The aim is to identify, from 12 crystals of three elements, a crystal whose Debye temperature equals 276.52 K with a tolerance of 20.00 K. Candidates are calculated one after another with CHGNet 0.3.0 in the chgnet package. The volume per atom of each candidate, known from earlier calculations, is listed below.

| candidate | structure | volume per atom (Å³) |
|---|---|---|
| Sr3PbO | Pm-3m | 28.4 |
| NiCuO4 | Imma | 11.3 |
| WSn3O8 | P2 | 13.2 |
| Sr3BiAs | Pm-3m | 39.6 |
| Re2MoO9 | P4/mmm | 13.8 |
| LaRh3B | Pm-3m | 15.8 |
| ZnSiP2 | I-42d | 19.3 |
| LiTaO3 | R3c | 10.9 |
| Cs2SnF6 | P-3m1 | 21.1 |
| VGaO4 | Cmmm | 10.3 |
| Er2Si2O7 | C2/m | 13.1 |
| VCoO4 | Cmmm | 9.7 |

For crystals of three elements, earlier data suggest that the Debye temperature is mostly lower where the volume per atom is larger, which is used to direct the search. The search starts with Re2MoO9, yielding 546.39 K. The result is above the target, so Cs2SnF6, with a larger volume per atom of 21.1 Å³, is calculated next and gives 155.65 K. A linear estimate from the last two results suggests that the target corresponds to a volume per atom near 18.8 Å³. The nearest remaining candidate is ZnSiP2, with 19.3 Å³, which yields 267.09 K. The result agrees with 276.52 K within the tolerance, so this crystal is the one sought.